## Searching crystals that contain lithium for a target isotopically pure lattice thermal conductivity at 300 K

The goal is an isotopically pure lattice thermal conductivity at 300 K of 3.2 W/(m K), within 0.2 W/(m K), among 11 crystals that contain lithium. Each candidate is calculated in turn, using PET-OMat-S in UPET. From earlier calculations, the Debye temperature of every candidate is already known:

```
candidate      structure  elastic Debye temperature (K)
Li2S        antifluorite                         586.97
Li6SeS2           I4/mmm                         485.07
NaLi2LaSb2         P-3m1                         283.27
Li8Se3S            Pm-3m                         395.61
Li8SeS3            Pm-3m                         503.78
LiScS2              R-3m                         452.47
LiMgSb            P6_3mc                         248.66
NaLi7Se4           P-43m                         341.38
RbLiSe            P4/nmm                         214.97
LiPbBO4              I-4                         354.01
LiBePS4              I-4                         382.84
```

Among crystals that contain lithium, a higher Debye temperature has mostly gone with a higher isotopically pure lattice thermal conductivity at 300 K in earlier results, and the search uses this as a guide. We start with Li2S, which gives 11.9 W/(m K). Too high. Moving to a lower Debye temperature, we try LiMgSb (248.66 K) and get 3.1 W/(m K). The search is therefore over: this crystal meets 3.2 W/(m K).